Search over biaxial strain in the (0001) plane for a target volume per atom of Si (P6_3/mmc)

It is to be determined at which biaxial strain in the (0001) plane the volume per atom of Si (P6_3/mmc) is 20.56 Å³, with a tolerance of 0.05 Å³. revPBE calculations in ABINIT are used for this. For this question, results can be obtained at -2.25, -1.5, -0.75 and 0 % only.

A first run was made at 0 %, giving 20.66 Å³.

It is known that stretching a crystal usually gives it more volume. As the current value is too high, −0.75 % is chosen for the next run, and a value of 20.40 Å³ is obtained. Between the neighbouring settings −0.75 % and 0 %, the results pass the target of 20.56 Å³, yet neither is within the tolerance. It is estimated by linear interpolation that the target is reached at about −0.29 %. The closest value obtained is 20.66 Å³, with 0 %.